One candidate at a time, PET-MAD-S 1.6+D3(BJ) calculations in UPET give the maximum zone-centre phonon frequency without LO shift of 10 crystals of space group Cm that contain sulfur, until one reaches 330 cm⁻¹ within 5 cm⁻¹. For every candidate, the mean atomic mass is known in advance:

```
candidate      mean atomic mass (u)
ZrHf2Se4S2                     92.0
CaCu2SiSeS3                    46.3
Sb4Te3Se2S                    106.0
Hf4PtSe2S8                     88.2
GaInSeS                        73.9
AlGa2Tl3Se3S3                  92.7
Zn5PbSe3S3                     72.3
ZrHf3Se7S                     101.0
TiPtSe2S2                      77.5
Zn3TeSeS                       72.5
```

Within crystals of space group Cm that contain sulfur, earlier results link a higher mean atomic mass to a lower maximum zone-centre phonon frequency without LO shift in most cases. This points the search to the next candidate.

The calculation for GaInSeS, the first candidate, gives 337 cm⁻¹. This is too high, so a crystal with a higher mean atomic mass is next: Hf4PtSe2S8, with 88.2 u. It gives 330 cm⁻¹. This result lies within the tolerance, which identifies the crystal being searched for.